# Determination of the biaxial strain in the (11-20) plane at which TiTaSi2C4 (P3m1) attains a prescribed volume per atom

The aim is to find the biaxial strain in the (11-20) plane that brings the volume per atom of TiTaSi2C4 (P3m1) to 12.062 Å³, within 0.030 Å³. This is done by a sequence of calculations with PET-OMAD-S in UPET. The settings open to calculation are restricted to -1.6, -0.8, 0, +0.8 and +1.6 %.

A first calculation is made at 0 %, giving 11.945 Å³. The value obtained so far is too low. Since stretching a crystal usually gives it more volume, the next run is made at +0.8 %, which gives 12.077 Å³. The deviation from the target of 12.062 Å³ is within the tolerance, so the search stops here, after two runs in all.